The biaxial strain in the (001) plane that brings Hf3CoRu2As3 (Amm2) to a chosen volume per atom

At what biaxial strain in the (001) plane does the volume per atom of Hf3CoRu2As3 (Amm2) reach 15.97 Å³, within 0.02 Å³? Calculations with MACE-MPA-0 in MACE 0.3.16 answer the question. Runs were possible at a fixed set of values, namely -0.75, 0, +0.75 and +1.5 %.

We start at 0 %. The result is 15.87 Å³. The result is too low. Basic physics says that stretching a crystal usually gives it more volume. This makes +1.5 % the sensible next setting. It returns 16.10 Å³. The last two runs define a straight line. It hits the target at roughly +0.65 %. At +0.75 %, the nearest setting, the value is 15.98 Å³. This result is close enough to the target of 15.97 Å³. The search is over after three runs.

The runs are gathered in the table that follows. Their order matches the order in which they were made.

\begin{tabular}{lr}
\hline
strain (\%) & volume per atom (Å³) \\
\hline
0 & 15.87 \\
1.5 & 16.10 \\
0.75 & 15.98 \\
\hline
\end{tabular}